Task: find the strain along [100] under uniaxial stress at which the transverse strain of Si3Ge5 (Pmm2) reaches -0.166 %, within 0.030 %. Calculations use r2SCAN in VASP 6.6.1. The available settings are limited to -1.5, -0.75, +0.75 and +1.5 %, and no runs are possible in between.

A first run at -1.5 % gives a value of 0.272 %.

Status: the value is too high. It is known that a crystal that is stretched in one direction usually shrinks across it. Setting -0.75 % lies on the side this indicates, and its result is 0.143 %.

Fitting a straight line to the last two results puts the target near +1.05 %. A run at +0.75 %, the nearest available setting, yields -0.146 %.

This agrees with the target within tolerance, which ends the search.